Which biaxial strain in the (0001) plane gives Al2BP3 (P3m1) the required c-axis lattice thermal conductivity at 300 K

PET-OMat-S calculations in UPET locate the biaxial strain in the (0001) plane that gives Al2BP3 (P3m1) a c-axis lattice thermal conductivity at 300 K of 33.79 W/(m K), within 0.20 W/(m K). We can run calculations only at -2.4, -1.6, -0.8 and 0 %.

We start at 0 % and obtain 31.16 W/(m K). Because the first run sits at an end of the range and falls short, the search continues on the one remaining side. Setting -0.8 % follows and yields 33.73 W/(m K). That meets the target of 33.79 W/(m K) within the tolerance, and the search stops.